**Screening crystals that contain silicon by shear modulus**

Which of 10 crystals that contain silicon attains a shear modulus of 53.22 GPa, within a tolerance of 6.00 GPa? Candidates are calculated in turn, at the PBEsol level in VASP.

Earlier calculations give the volume per atom of each candidate, as listed in the table below.

```
candidate     structure  volume per atom (Å³)
Si3GeO8            C2/m                  8.24
Mg3Si2GeP3N3       P31m                 16.03
Zn3Si2GeN6         C2/m                  8.88
ZrHfSi2S2          Imma                 16.38
WMo3Si8            Immm                 13.31
Si2SnC3          Cmc2_1                 11.92
SrAlSiH            P3m1                 18.42
InSiP               R3m                 23.45
LaTaSiGeO8        I-4m2                 12.24
Si9C               Imm2                 17.70
```

Among crystals that contain silicon, a larger volume per atom has generally gone together with a lower shear modulus in earlier results. The search makes use of this.

The first candidate is WMo3Si8, whose shear modulus comes out at 191.76 GPa. This is too high, so a crystal with a larger volume per atom is taken next: InSiP, whose volume per atom is 23.45 Å³. It gives 39.39 GPa. As the result falls short of the target, the next candidate should have a smaller volume per atom. SrAlSiH, with 18.42 Å³, yields 43.29 GPa. The value lies below the target, and Si9C, whose volume per atom of 17.70 Å³ is smaller, is tried next. The result is 68.80 GPa. The results so far, read alongside the rule that has steered the search, suggest that the desired crystal should have a volume per atom between 17.70 Å³ and 18.42 Å³. No untried candidate lies in this interval, so the search ends here after four runs, the closest result having been 43.29 GPa, for SrAlSiH.